This search sought the biaxial strain in the (001) plane giving Fe7Co5Ni2 (P2/m) a volume per atom of 11.16 Å³, within 0.01 Å³. All runs used PBEsol with VASP. Runs were possible only at -1, 0, +1 and +2 %.

The search started at 0 %, which gave 10.96 Å³.

It is known that stretching a crystal usually gives it more volume. Because the current value was too low, +2 % was chosen next. It gave 11.16 Å³.

The result fell inside the tolerance, so no further runs were made. The search took two runs.